The aim is to identify, from 14 crystals of two elements, a crystal whose volume per atom equals 25.18 Å³ with a tolerance of 0.90 Å³. Candidates are calculated one after another with r2SCAN+D4 in the unnamed plane-wave code.

Each candidate is listed below together with its mean atomic mass, which is known beforehand.

```
candidate,mean atomic mass (u)
MgS2 (R-3m),29
CaBr2 (Pnnm),67
In2O3 (P-4m2),56
CdTe (wurtzite),120
SrSi2 (P4_332),48
GaN (wurtzite),42
AlP (wurtzite),29
SiO2 (C222_1),20
InSe (Pnnm),97
In2O3 (P-3m1),56
RbCl (rock salt),60
Al3Cu2 (P-3m1),42
CdTe (zinc blende),120
CdSe (P4/nmm),96
```

In the case of crystals of two elements, earlier work shows that a higher mean atomic mass is largely associated with a larger volume per atom, and the search is steered accordingly.

We begin with CdTe (zinc blende), for which the volume per atom is 34.79 Å³.

Since the result lies above the target, the next candidate should have a lower mean atomic mass. The choice is CdSe (96 u), giving 25.06 Å³.

As this matches the target within the tolerance, the crystal sought has been found and the search terminates.